The target is a shear modulus of 25.8 GPa, with a tolerance of 3.0 GPa, and the candidates are 9 crystals of space group Imm2. Their shear modulus is calculated one by one with MACE-MPA-0 in MACE 0.3.16. For each candidate, the mean nearest-neighbour distance is already known from earlier calculations. These values are listed below.

| candidate | mean nearest-neighbour distance (Å) |
|---|---|
| Zn4CuO5 | 1.99 |
| NbSi4C5 | 1.92 |
| GaB2P3 | 2.04 |
| Cr3MoN2 | 1.95 |
| VSi4C5 | 1.90 |
| Al2GaSb2As | 2.55 |
| TiTaN2 | 2.17 |
| TaSi4C5 | 1.93 |
| Al4GaP5 | 2.38 |

For crystals of space group Imm2, it is known from earlier results that the mean nearest-neighbour distance and the shear modulus mostly move in opposite directions: those with a larger mean nearest-neighbour distance tend to have a lower shear modulus. This served as a guide in choosing. Starting with TaSi4C5, the calculated shear modulus is 102.4 GPa. As this is above the target, the next candidate is Al4GaP5, whose mean nearest-neighbour distance of 2.38 Å is larger. Its calculation yields 43.6 GPa. The last two results define a straight line that reaches the target at a mean nearest-neighbour distance of about 2.52 Å. Of the candidates not yet calculated, Al2GaSb2As (2.55 Å) is closest, and its result is 27.0 GPa. With this result the search is complete: this crystal is the one that was looked for, and it took three runs to find it.